The question is which strain along [001] under uniaxial stress brings the volume per atom of TiO2 (P4_2/mnm) to 10.287 Å³, within 0.005 Å³. Each run uses PET-OMAD-S in UPET. Runs can be made at -1, 0, +1 and +2 % and at no other settings.

Starting at +1 % gives 10.346 Å³.

The value so far is too high. Since stretching a crystal usually gives it more volume, the next run uses -1 %, which gives 10.284 Å³.

This is within tolerance of the target, 10.287 Å³, and the search ends after two runs.